The aim here is to find the pressure at which ZnS (R3m) has a band gap of 2.22 eV, give or take 0.03 eV, using calculations with optB88-vdW in CP2K. The structures used here come from an earlier relaxation with PBEsol, a different method from the one used for the values. Any answer has to come from a short list, since runs are available at 0, 3, 6 and 9 GPa and nowhere in between.

The first run, at 0 GPa, gives 2.15 eV.
The search began at an extreme setting, and the result came out too low. That leaves settings on one side only. Trying 3 GPa next gives 2.32 eV.
The target of 2.22 eV falls in the gap between two neighbouring settings, 0 GPa and 3 GPa, and neither result is within the tolerance. The search therefore stops with 0 GPa as the closest, at 2.15 eV. Drawing a straight line between the two results suggests the target would be met at about 1.2 GPa.